Among 15 indium-doped crystals that contain nitrogen, we seek one with a maximum gap near the Fermi level of 1.71 eV within 0.10 eV. The maximum gap near the Fermi level is calculated for one candidate at a time with PBEsol in VASP. Previously calculated values of the distance to the site's neighbours are available for all candidates and are reported in the table that follows.

```
candidate  crystal structure                                                               defect  mean distance to neighbours (Å)
Hf3Sn3N8                R-3m                                           In-doped, cell of 28 atoms                            2.273
BN               zinc blende                                           In-doped, cell of 54 atoms                            1.908
YSc5N6                  P2/m                                           In-doped, cell of 24 atoms                            2.312
GaAl3N4                 P3m1                                           In-doped, cell of 32 atoms                            2.084
SiGe5N8                  I-4                                           In-doped, cell of 28 atoms                            2.078
Mg2SiSnN4                I-4    In-doped, +3% biaxial strain in the (001) plane, cell of 32 atoms                            2.116
Mg2SiGeN4                 Pc                                           In-doped, cell of 32 atoms                            2.101
ZrHfN2Cl2                  –                                    In-doped, sheet, cell of 24 atoms                            2.307
MgGa2GeN4               Pmm2    In-doped, +2% biaxial strain in the (001) plane, cell of 32 atoms                            2.123
Ga2CdGeN4                I-4  In-doped, +1.5% biaxial strain in the (001) plane, cell of 32 atoms                            2.158
Ge2SiN4                I-42d                                           In-doped, cell of 28 atoms                            2.077
GaAlN2                    Cm                                           In-doped, cell of 36 atoms                            2.107
Al4GaN5                  R3m                                           In-doped, cell of 40 atoms                            2.081
GaN              zinc blende                                           In-doped, cell of 32 atoms                            2.113
YGa3N4                  P3m1                                           In-doped, cell of 32 atoms                            2.146
```

The choice of the next candidate is informed by earlier results for indium-doped crystals that contain nitrogen, in which the maximum gap near the Fermi level tends to be smaller where the distance to the site's neighbours is larger.

Calculation of the maximum gap near the Fermi level of In-doped Hf3Sn3N8, the first candidate, gives 0.22 eV.

This result is too low, so a crystal with a smaller distance to the site's neighbours is chosen next: In-doped Mg2SiSnN4, with a distance to the site's neighbours of 2.116 Å. It gives 1.72 eV.

In-doped Mg2SiSnN4 meets the target with 1.72 eV, after two runs.